Aim of these runs: find the biaxial strain in the (010) plane at which the density of Si2GeSnO8 (Imm2) comes to 5.43 g/cm³ within 0.02 g/cm³. Method: SevenNet-0, program: SevenNet. My calculations are restricted to -2, -1, 0, +1 and +2 %, so the answer has to come from those runs.

Starting point: -2 %, giving 5.62 g/cm³. The last result is too high, and stretching a crystal usually lowers its density. I therefore chose 0 % as the next setting. Result: 5.43 g/cm³. The result matches the target of 5.43 g/cm³ closely enough, so I end the search.